## Finding a suitable formation energy among crystals that contain tin

We have 11 crystals that contain tin and want one with a formation energy of -0.122 eV/atom, within 0.020 eV/atom. The formation energy is calculated for one candidate at a time, with AM05 using VASP. The following table shows the mean nearest-neighbour distance of the candidates, as found in earlier calculations.

```
candidate              mean nearest-neighbour distance (Å)
Cu5AgSn6 (P-3m1)                                      2.60
Sn2SeS (P4/mmm)                                       2.93
ZrSn3Te8 (R-3m)                                       2.91
CoAuSn (I4/mmm)                                       2.64
AlCuSn (I4mm)                                         2.68
SnPb3Te4 (C2/m)                                       3.19
Au2Sn (I4/mmm)                                        2.81
ScAuSn (half-Heusler)                                 2.78
Ta3Mn3Sn2 (P-6m2)                                     2.69
CaLiSn (P-6m2)                                        2.97
FeCo2Sn3 (Cmmm)                                       2.59
```

For crystals that contain tin, a larger mean nearest-neighbour distance has mostly gone together with a lower formation energy in earlier results. We use this to decide which candidate to try.

The first candidate is AlCuSn, with a formation energy of 0.070 eV/atom. This is above the target. A larger mean nearest-neighbour distance should help. Au2Sn has a mean nearest-neighbour distance of 2.81 Å, and its result is -0.127 eV/atom. This matches the target within the tolerance, so this crystal is the one we were looking for.